Here we have 12 crystals of space group P-6m2 that contain antimony, and we want the one whose Young's modulus is 56.1 GPa, within 4.0 GPa. We'll compute Young's modulus candidate by candidate with MACE-MPA-0 in MACE. For each candidate, the volume per atom is already known from earlier calculations, as shown in the table.

| candidate | volume per atom (Å³) |
|---|---|
| In3Pd8Sb | 17.355 |
| Na2LiSbO4 | 13.417 |
| TaWSb2 | 20.317 |
| Fe4Sb2TeSe | 17.113 |
| ScAl2Sb3 | 24.154 |
| Ni4Bi3Sb | 19.427 |
| KZn4SbO3 | 18.539 |
| Zn4Bi3Sb | 24.693 |
| Mg14InSb | 22.928 |
| Ni2SbAs | 16.159 |
| Pd4Bi3Sb | 22.686 |
| InAgSb2 | 27.242 |

In crystals of space group P-6m2 that contain antimony, the trend from earlier results is that the Young's modulus is mostly lower where the volume per atom is larger. We'll let that guide the choice.

We start with Fe4Sb2TeSe, and its Young's modulus comes out at 102.3 GPa. The value being too high, the search turns to Pd4Bi3Sb, which has a larger volume per atom (22.686 Å³). Its calculated value is 65.9 GPa. A linear estimate from the last two runs points to a volume per atom of around 24.186 Å³. So next is ScAl2Sb3, at 24.154 Å³, and the result is 55.9 GPa. So the search stops here: this crystal is the one, found after three runs.